# Biaxial strain in the (0001) plane and the mean nearest-neighbour distance of HfS2 (CdI2 type)

Target: a mean nearest-neighbour distance of 2.5543 Å for HfS2 (CdI2 type), within 0.0009 Å. Variable: biaxial strain in the (0001) plane. Method: PBE+D3(BJ) in VASP. The calculations can be done at 0, +0.8, +1.6 and +2.4 % and at no other setting.

Start at 0 %. Result: 2.5358 Å.

Because stretching a crystal usually moves its atoms apart and the current value is too low, the next setting to try is +0.8 %. This yields 2.5420 Å.

From the last two runs, a straight line puts the target at about +2.39 %. At +2.4 % the value is 2.5544 Å.

The result is close enough to the target 2.5543 Å. No further run is needed.

The table lists all runs described above, in the order they were made.

| strain (%) | mean nearest-neighbour distance (Å) |
|---|---|
| 0 | 2.5358 |
| 0.8 | 2.5420 |
| 2.4 | 2.5544 |